We look for the strain along [100] under uniaxial stress at which TaVO5 (P2_1/m) has a transverse strain of 0.135 %, within 0.020 %. The runs use PBEsol in VASP. Calculations exist for -1, -0.5, +0.5 and +1 % and for no other settings.

At +1 %, the first run gives −0.170 %.

Because a crystal that is stretched in one direction usually shrinks across it, a result that is too low calls for a move toward +0.5 %. That run gives −0.086 %.

A straight line through the last two runs reaches the target near −0.82 %. The closest available setting is −1 %, which gives 0.135 %.

That matches 0.135 % within the tolerance, and the search is done.